Setting the strain normal to the plane of ZrN (rock salt) through the biaxial strain in the (001) plane

Here is the question. At which biaxial strain in the (001) plane does the strain normal to the plane of ZrN (rock salt) reach 0.548 %, within 0.100 %? We answer it with PET-MAD-S 1.6 calculations in UPET. The catch is that runs exist for -3, -1.5, +1.5 and +3 % and for nothing in between.

The first run is at +1.5 %. It gives -0.458 %.

Right now we are too low. From physics, a crystal that is stretched in a plane usually gets thinner across it. So the next run should use -1.5 %. That run gives 0.490 %. This is close enough to 0.548 %. We are done, after two runs.